Which biaxial strain in the (001) plane gives LuCo2 (cubic Laves) an in-plane stress of −0.95 GPa, to within 0.20 GPa? This is determined by calculations with PBE in VASP. The choice of setting is restricted to -1.6, -0.8, +0.8 and +1.6 %.

The first run, at +1.6 %, gives 1.77 GPa. The search moves to +0.8 %, because the value is too high and more stretching needs more tensile stress. At +0.8 % the result is 0.91 GPa. The last two results, joined by a straight line, reach the target at about −0.93 %. At −0.8 %, the nearest available setting, the result is −0.96 GPa. This is within the tolerance, and the search ends after three runs.